The task is to find the biaxial strain in the (001) plane at which AlCoAg (I4mm) has a maximum zone-centre phonon frequency without LO shift of 297.62 cm⁻¹, within 0.80 cm⁻¹, using PBEsol in the unnamed plane-wave code. Calculations are available only at the following settings: 0, +1.5, +3 and +4.5 %.

The run at 0 % comes first and gives 313.21 cm⁻¹. A value that is too high at an extreme setting leaves one direction open. The search moves to +1.5 %, which gives 310.53 cm⁻¹.

The last step went the right way but not far enough, so the next run is at +3 %. It gives 305.19 cm⁻¹. A straight line through the last two runs reaches the target at about +5.1 %. The nearest available setting, +4.5 %, gives 297.39 cm⁻¹. The target of 297.62 cm⁻¹ is thus met within the tolerance, and the search stops here.